**The density across crystals that contain aluminium: a search for one value**

The task: find, among 13 crystals that contain aluminium, a crystal whose density is 5.7 g/cm³, within 0.2 g/cm³. Each candidate gets its own PET-OMat-S calculation in UPET 0.3.1.

The mean atomic mass is known for all candidates. The table collects it.

| candidate | structure | mean atomic mass (u) |
|---|---|---|
| Sc4AlN5 | I4/m | 28 |
| Sc2Al2InN5 | C2/m | 33 |
| MnAl2ReSn2 | P-4m2 | 89 |
| Al5Cu3AgAu | Cm | 63 |
| NbAlCu2 | P4/mmm | 62 |
| LuAlO3 | P3m1 | 50 |
| GaAlN2 | I-42d | 31 |
| YScAl2N4 | R-3m | 30 |
| LuAlN2 | P4/mmm | 57 |
| TaAl6W | Cmmm | 66 |
| Al4CoNi2Ir | Pmmm | 60 |
| AlGa2N3 | P6_3mc | 35 |
| Al2GaH9 | P-3m1 | 11 |

Earlier results on crystals that contain aluminium point to a trend: where the mean atomic mass is higher, the density is mostly higher. This trend guides the choice.

First we calculate Al2GaH9, which gives a density of 1.8 g/cm³. That is too low, so we turn to a crystal with a higher mean atomic mass: LuAlN2, with 57 u. It gives 8.4 g/cm³. A linear estimate from the last two results points to a mean atomic mass of about 38 u. We take AlGa2N3, at 35 u the closest remaining candidate, and obtain 5.1 g/cm³. The value is too low. Next comes LuAlO3, whose mean atomic mass of 50 u is higher, and it gives 6.8 g/cm³. The four runs do not produce a match. We expect the wanted crystal to have a mean atomic mass between 35 u and 50 u, based on the results so far and the guiding rule, yet no untried candidate falls between these values. The closest result remains 5.1 g/cm³, for AlGa2N3.